Searching among crystals that contain tin for a crystal with a prescribed band gap

In this protocol the band gap of 8 crystals that contain tin is calculated one crystal after the other with PW91 in VASP 6.6.1 until one of them reaches 3.1 eV within 0.1 eV. The geometries entering the calculations had been obtained earlier by relaxation with PBEsol. The following table lists the mean atomic mass of each candidate, which is already known.

\begin{tabular}{lrr}
\hline
candidate & structure & mean atomic mass (u) \\
\hline
Zn3Pt3Sn2 & R3m & 127 \\
SiGeSn2O8 & C2 & 39 \\
V3Sn & P6\_3/mmc & 68 \\
GeSn & C2/m & 96 \\
Co3Cu3Sn2 & R3m & 76 \\
WSnO5 & I4mm & 55 \\
Si2SnO6 & C222 & 30 \\
SnSiO4 & C222\_1 & 35 \\
\hline
\end{tabular}

Earlier results for crystals that contain tin show that those with a higher mean atomic mass mostly have a smaller band gap, and this guides the choice of the next candidate.

1. The calculation for Co3Cu3Sn2, the first candidate, yields 0.0 eV.
2. Because the last result is too low, we move to Si2SnO6, whose mean atomic mass of 30 u is lower. The calculation yields 3.4 eV.
3. From the last two results on a straight line, the target lies at about 34 u in mean atomic mass. The run on SnSiO4 (35 u) gives 3.1 eV.

That agrees with the target of 3.1 eV closely enough, so this is the crystal in question, and the search stops.